Using PBE in CP2K 2026.2, we calculate the density of states near the Fermi level of 10 crystals of space group Pmma one at a time until one reaches 0.533 states/eV per atom, within 0.020 states/eV per atom.

The table lists the mean atomic mass of each candidate, which we already know.

| candidate | mean atomic mass (u) |
|---|---|
| TaNbP2 | 83.95 |
| NbIr | 142.56 |
| HfRuSi2 | 83.93 |
| TiPt | 121.47 |
| Co2CuGe2 | 65.33 |
| CuW | 123.69 |
| HfNiSi2 | 73.34 |
| NbAg | 100.39 |
| IrMo | 144.09 |
| CuAuSn2 | 124.48 |

Earlier results for crystals of space group Pmma show that those with a higher mean atomic mass mostly have a higher density of states near the Fermi level. We use this to guide the choice.

Our first choice, NbIr, yields 1.005 states/eV per atom. Too high. A lower mean atomic mass should help, so we try HfRuSi2 (83.93 u) and get 0.547 states/eV per atom. This crystal meets the requirement, and we end the search.